The goal is a lattice parameter c of 12.87 Å for TaSe2 (P6_3/mmc), with a tolerance of 0.01 Å, and the setting we vary is the share of Ta replaced by Nb. Each run is a rev-vdW-DF2 calculation in VASP. The set of possible runs is limited to 0, 25, 75 and 100 %.

Our first setting is 75 %, and it gives 12.89 Å. We're above the target, and from one run we can't see which way to go. The next run, at 25 %, gives 12.94 Å. A linear estimate from the last two points puts the target near 95 %. So we go to 100 %, the closest available setting, and get 12.87 Å. This result is within the tolerance, which ends the search.